The question is at which pressure the density of TaN (WC type) reaches 15.596 g/cm³, within 0.060 g/cm³. Calculations with PET-MAD-S 1.6 in UPET answer it. No runs can be made at settings other than 0, 3, 6 and 12 GPa.

A first run at 12 GPa gives 15.723 g/cm³.

The last result was too high. It follows from physics that pressure raises the density. The search accordingly proceeds to 6 GPa. The run gives 15.417 g/cm³.

The settings 6 GPa and 12 GPa are neighbours in the range. The target of 15.596 g/cm³ lies between their results. Neither result is within the tolerance. The closer one is 12 GPa, with 15.723 g/cm³. A straight line between the two results reaches the target at about 9.5 GPa.